For MgO2 (Pa-3), the strain along [001] under uniaxial stress is varied until the volume per atom lies within 0.02 Å³ of 9.48 Å³. The volume per atom at each setting is calculated with WC in SIESTA 5.4.2. Runs are available only at -3, -1.5, 0, +1.5 and +3 %.

The search starts at 0 %, where the value is 9.62 Å³. The last result is too high. Given that stretching a crystal usually gives it more volume, the search continues with -3 %. The result there is 9.47 Å³. This meets the target of 9.48 Å³ within the allowed deviation. No further runs are needed. Between the runs, the interpolated setting for exactly 9.48 Å³ is about -2.80 %.